Here the goal is a volume per atom of 20.01 Å³ for YS (rock salt), to within 0.02 Å³, by adjusting the pressure. I did the calculations with PET-OMAD-S in UPET. For this I'm restricted to runs at 0, 0.5, 1 and 1.5 GPa.

I started at 1 GPa and got 20.11 Å³.

At this point the value is too high. Since pressure lowers the volume per atom, I moved to 1.5 GPa, which gave 20.02 Å³.

That falls inside the tolerance, and the search took two runs in total.